To find which of 11 films that contain hafnium had an ionisation energy of 7.56 eV (tolerance 0.20 eV), I calculated the ionisation energy candidate by candidate using GPAW with r2SCAN.

For each candidate, the band gap from earlier calculations is shown in the table.

```
candidate       crystal structure    film  band gap (eV)
HfSnO4(010)                P2_1/c   9.6 Å            3.1
ZrHfO4(010)                  Pmmn   5.4 Å            3.0
HfNiSn(110)          half-Heusler   4.3 Å            0.5
SrHfSb2(11-20)               R-3m   8.4 Å            0.4
HfSiC2(11-20)                 R3m   8.2 Å            1.0
ZrHfS4(100)                 I-4m2  10.1 Å            1.3
HfSi2C3(110)               Cmc2_1  14.9 Å            0.7
HfO2(110)                P4_2/mnm  13.8 Å            4.2
HfSiO4(100)               P-42_1m   9.0 Å            5.2
Sr2HfSnO6(100)               I4/m   5.7 Å            3.6
HfNbO4(100)               P-42_1m   9.6 Å            0.6
```

Earlier results for films that contain hafnium showed that those with a larger band gap mostly had a higher ionisation energy, so I used that to guide the choice.

First I calculated SrHfSb2(11-20). Its ionisation energy was 3.89 eV. Since the value was too low, I went for HfO2(110), with a larger band gap of 4.2 eV. It came out at 7.68 eV. The result was within the tolerance, so the search among the crystals ended here after two runs.